Task: among 13 crystals that contain boron, find one with a band gap of 5.090 eV, within 0.100 eV. Each candidate is calculated in turn with LAK in VASP 6.6.1. The geometries used here were relaxed with another method, r2SCAN+rVV10.

The candidates and their known mean atomic mass are listed here.

| candidate | structure | mean atomic mass (u) |
|---|---|---|
| GaBN2 | P-6m2 | 27.1 |
| Al3B3P2N4 | P3m1 | 19.3 |
| Ga2BSbN2 | P3m1 | 50.0 |
| BN | P-6m2 | 12.4 |
| AlBN2 | P3m1 | 16.5 |
| AlBN2 | P-6m2 | 16.5 |
| GaBN2 | Amm2 | 27.1 |
| GaB5AsN5 | P3m1 | 22.4 |
| Al2B4As3N3 | Amm2 | 30.3 |
| InBN2 | P-6m2 | 38.4 |
| GaB2N3 | Fmm2 | 22.2 |
| ScB2N3 | Fmm2 | 18.1 |
| Al2B4Sb3N3 | Amm2 | 42.0 |

The rule for crystals that contain boron is simple. A higher mean atomic mass mostly comes with a smaller band gap. So mean atomic mass guides the search.

First candidate: GaBN2 (P-6m2). Result: 1.601 eV.

The value is too low. A lower mean atomic mass should help, so we try BN (12.4 u). It gives 5.074 eV.

This is the crystal we were looking for.